# Identifying a candidate with the required effective electron mass among crystals that contain nitrogen

This section searches 13 crystals that contain nitrogen for one with an effective electron mass of 0.951 mₑ within 0.030 mₑ. Each candidate's effective electron mass is calculated in turn with vdW-DF-cx, using SIESTA.

The candidates and their minimum direct gap, as obtained in earlier calculations, are tabulated below.

```
candidate	structure	minimum direct gap (eV)
Al3B5N8	Pmm2	2.96
MgCN2	R-3m	4.67
Zn4Si2GeSnN8	P1	1.94
AlBAsN	P-6m2	0.73
Al2GaInN4	P-42m	1.96
Y2ScAlN4	Cmmm	0.37
Rb2Zr2Au2PN3	Fmm2	0.74
AlGaB2N4	Amm2	3.21
ZrNCl	R-3m	2.08
HfPbN2	P4/nmm	0.65
ScB2N3	Fmm2	2.08
ScInN2	R3m	1.38
GaBAsN	P-6m2	0.76
```

Previous results show a tendency, within crystals that contain nitrogen, for a larger minimum direct gap to go with a larger effective electron mass. This informs the order in which candidates are examined.

First to be calculated is Zn4Si2GeSnN8, with an effective electron mass of 0.225 mₑ.

With the value below the target, a candidate with a larger minimum direct gap is needed, and MgCN2 (4.67 eV) gives 0.956 mₑ.

MgCN2 gives 0.956 mₑ, close enough to 0.951 mₑ. The search took two runs.